**Selecting one of the crystals that contain phosphorus by its effective electron mass**

This search goes through 14 crystals that contain phosphorus to find an effective electron mass of 0.60 mₑ within 0.03 mₑ. The calculations use r2SCAN+rVV10 in VASP, one candidate at a time.

The band gap of each candidate is known from earlier calculations. The values are listed below.

| candidate | structure | band gap (eV) |
|---|---|---|
| Li2SbPO6 | R-3 | 3.115 |
| SnPS3 | R-3 | 1.683 |
| In2AsP | P-4m2 | 0.560 |
| Mg2PBr | R3m | 0.766 |
| AlPS4 | I-4 | 2.645 |
| SiPS3 | Pc | 1.856 |
| SnPBr | P3m1 | 0.854 |
| AgBiP2Se6 | R-3 | 1.633 |
| NiPSe3 | R-3 | 1.228 |
| PbPTe3 | R-3 | 1.124 |
| AlSbP2 | Cm | 0.566 |
| AlPSe4 | I-4 | 1.542 |
| YPbPI2 | P-6m2 | 0.904 |
| NbFeP | half-Heusler | 0.718 |

Among crystals that contain phosphorus, a larger band gap mostly goes with a larger effective electron mass. This is known from earlier results. We use it to choose the next candidate.

The first candidate is AlPS4, with an effective electron mass of 0.77 mₑ. This result is too high, so the next candidate should have a smaller band gap. It is SiPS3, with a band gap of 1.856 eV, and gives 0.70 mₑ. From a straight line through the last two results, the target lies at a band gap of about 0.729 eV. The next candidate is NbFeP, with 0.718 eV. Its result is 0.29 mₑ. Drawing a straight line through the last two results gives a band gap near 1.578 eV. AlPSe4, with a band gap of 1.542 eV, is the nearest candidate left and yields 0.59 mₑ. This crystal meets the target within the tolerance. The search is complete.